## Screening of crystals of four elements for a chosen value of the band gap

Among 11 crystals of four elements, I look for a band gap of 6.5 eV within 0.2 eV. Each candidate is calculated in turn with r2SCAN in GPAW. I use the known mean atomic mass of the candidates, given below, to guide the search.

| candidate | mean atomic mass (u) |
|---|---|
| Zr2HfPdSi4 (Pm) | 72.46 |
| NaAlSi2O6 (C2/c) | 20.21 |
| BiSbSeO2 (Cmmm) | 88.34 |
| Y6ScInN8 (C2/m) | 50.33 |
| SrCa2P2O8 (R-3m) | 27.52 |
| KSn2AsBr2 (P-6m2) | 85.21 |
| AlGa2As2N (I-4m2) | 55.05 |
| NaTi2BiO6 (P4mm) | 42.37 |
| ZrTaV2Si4 (Pmm2) | 60.80 |
| GeSnSb4Se8 (P2/m) | 93.58 |
| In4NiAg6Au (Cm) | 113.51 |

In earlier results for crystals of four elements, candidates with a higher mean atomic mass mostly showed a smaller band gap. I choose the next candidate accordingly. AlGa2As2N is calculated first and gives 0.4 eV. With the result below the target, I move to NaAlSi2O6, whose mean atomic mass of 20.21 u is lower. The calculation gives 6.4 eV. This crystal matches the target of 6.5 eV within the tolerance, so it is the one I was looking for. The search took two runs.